### Searching crystals that contain lanthanum for a given formation energy

The task: find, among 9 crystals that contain lanthanum, a crystal whose formation energy is -2.9094 eV/atom within 0.1000 eV/atom. We run PBEsol in SIESTA 5.4.2, one candidate at a time.

Here is the mean atomic mass of every candidate, which we know beforehand.

| candidate | structure | mean atomic mass (u) |
|---|---|---|
| LaWAs3 | R-3c | 109.5 |
| LaPt2GePb | Pmm2 | 161.8 |
| LaNbSi2O8 | I-4m2 | 34.7 |
| La4B2O5 | C2/m | 59.8 |
| La2Hg | I4/mmm | 159.5 |
| La3InC | Pm-3m | 108.7 |
| LaYO3 | P3m1 | 55.2 |
| LaSc6InN8 | C2/m | 39.7 |
| La3AlFe2O9 | Cmmm | 46.6 |

We can use what is known for crystals that contain lanthanum. In earlier results, those with a higher mean atomic mass mostly had a higher formation energy, so that is how we pick.

The first candidate is La2Hg, and its formation energy comes out as -0.3953 eV/atom.

That is too high, so the next pick has a lower mean atomic mass: La4B2O5, at 59.8 u. It gives -2.4914 eV/atom.

Drawing a line through the last two points, the target sits near a mean atomic mass of 39.9 u. LaSc6InN8 comes closest with 39.7 u and gives -1.8155 eV/atom.

That run for LaSc6InN8 moved away from the target. Mean atomic mass does not settle it by itself, and we carry on. Since that is too high, we choose LaNbSi2O8, with a lower mean atomic mass of 34.7 u, and obtain -2.8531 eV/atom.

That matches the target -2.9094 eV/atom within the tolerance, so this is the crystal we wanted.